We look for the crystal among 10 crystals of space group C2/m whose density is 5.9 g/cm³, within 0.3 g/cm³, and calculate the density of one candidate at a time with LDA in Quantum ESPRESSO. We already know the mean atomic mass of every candidate and list it below.

| candidate | mean atomic mass (u) |
|---|---|
| Co2PdPtO4 | 60.4 |
| Ni6Pt | 78.2 |
| V2Mn2O7 | 29.4 |
| KYAl8 | 34.4 |
| Li2HfO3 | 40.1 |
| Ga2O3 | 37.5 |
| Ta5VC6 | 85.6 |
| ZrTi3O8 | 30.2 |
| MgZn2O3 | 33.8 |
| YSc5N6 | 33.1 |

Earlier results for crystals of space group C2/m show that those with a higher mean atomic mass mostly have a higher density, and this guides the choice of the next candidate.

First in line is ZrTi3O8, with a calculated density of 4.7 g/cm³.

Too low, so we pick a crystal with a higher mean atomic mass. The choice is Ga2O3, at 37.5 u, which gives 6.1 g/cm³.

This crystal fits the target of 5.9 g/cm³, and the search concludes after two runs in total.